### Tuning the volume per atom of ScAlGaInS6 (R3) by adjusting the biaxial strain in the (11-20) plane

This search looks for the biaxial strain in the (11-20) plane that brings the volume per atom of ScAlGaInS6 (R3) to 19.880 Å³, with a tolerance of 0.020 Å³, using PBE calculations run in GPAW. We were able to run the calculations at -1.5, -1, -0.5 and 0 %, and at no other settings.

The first run, at 0 %, gives 20.081 Å³. Because stretching a crystal usually gives it more volume, a result that is too high tells us which side of the range to try next. We therefore choose -0.5 % and obtain 19.975 Å³. Based on a linear estimate through the last two runs, the target should lie at about -0.95 %. At -1 %, the nearest available setting, the result is 19.870 Å³. This lies within the tolerance, which completes the search.

For reference, every run from the preceding steps is collected here in chronological order.

\begin{tabular}{lr}
\hline
strain (\%) & volume per atom (Å³) \\
\hline
0 & 20.081 \\
-0.5 & 19.975 \\
-1 & 19.870 \\
\hline
\end{tabular}